Among 11 crystals that contain sulfur, we look for a maximum zone-centre phonon frequency without LO shift of 224.60 cm⁻¹, within 10.00 cm⁻¹, and run MACE-MPA-0 in MACE on one candidate at a time.

Previous calculations supply the mean nearest-neighbour distance for each candidate, listed here.

```
candidate   structure  mean nearest-neighbour distance (Å)
Mg4ZnS5          I4/m                                 2.58
YTlSeS            R3m                                 2.91
HfTiS4          P-4m2                                 2.48
Mg4ZnS5          C2/m                                 2.59
BaHfS2            R3m                                 2.59
BeCd3Se2S2       P3m1                                 2.45
Ta2S5            Pmm2                                 2.35
NaAgS          I4/mmm                                 2.50
Al2CS            P3m1                                 2.03
GaIn3S4          Cmmm                                 2.78
Na3InS2          Pmmm                                 2.71
```

The search draws on earlier results for crystals that contain sulfur, in which the maximum zone-centre phonon frequency without LO shift is mostly lower where the mean nearest-neighbour distance is larger.

The first candidate is Al2CS, and its maximum zone-centre phonon frequency without LO shift comes out as 705.48 cm⁻¹. Since the value lies above the target, we choose a larger mean nearest-neighbour distance and calculate YTlSeS (2.91 Å), which gives 219.82 cm⁻¹. That matches the target of 224.60 cm⁻¹, and the search stops after two runs.